### Determination of the pressure at which NaF (rock salt) attains a target minimum direct gap

The aim was to find the pressure for which the minimum direct gap of NaF (rock salt) equals 6.34 eV to within 0.02 eV. To this end, PBEsol calculations were run with GPAW 26.7.0. Calculations can be performed only at the following settings: 0, 1.5, 3 and 4.5 GPa.

The search was started at 0 GPa. The result was 6.19 eV. A value below the target was obtained in the first run, which used a setting at one end of the range. The search is therefore continued on the one remaining side, with 1.5 GPa. The result is 6.33 eV. This lies within the tolerance, and the search is ended.